Using PBE in VASP, we look for the biaxial strain in the (001) plane that brings the effective hole mass of Ba2LaNbS6 (C2/m) to 1.32 mₑ, within 0.01 mₑ. Runs are available at -0.8, 0, +0.8 and +1.6 % and at no other setting, so the answer must be one of these.

The first run, at 0 %, gives 1.44 mₑ. The result is above the target. To find the direction, we run at +0.8 % as well, and obtain 1.37 mₑ. We fit a straight line to the last two runs and read off about +1.37 %. The run at +1.6 %, nearest to that, gives 1.32 mₑ. This is within the tolerance, so the search stops here.

The table below lists every run described above, in the order in which we made them.

```
strain (%),hole mass (mₑ)
0,1.44
0.8,1.37
1.6,1.32
```